Finding the strain along [010] under uniaxial stress that gives Si2GeN4 (Pm) a desired band gap

At which strain along [010] under uniaxial stress does the band gap of Si2GeN4 (Pm) come to 5.275 eV, within 0.020 eV? We settle this by calculations with HSE06+D3(BJ) in VASP 6.6.1. All structures were first relaxed with LDA and then used as they were. Calculations are available only at the following settings: -2, -1, 0, +1 and +2 %.

The search opens with a run at 0 %, which gives 5.383 eV.

The value is too high, and the direction to move is not yet known, so a second run follows at -1 %. It yields 5.477 eV.

A linear estimate from the last two points puts the target near +1.1 %, so we run at +1 %, the closest setting, and obtain 5.277 eV.

This is close enough to 5.275 eV to end the search, which took three runs in total.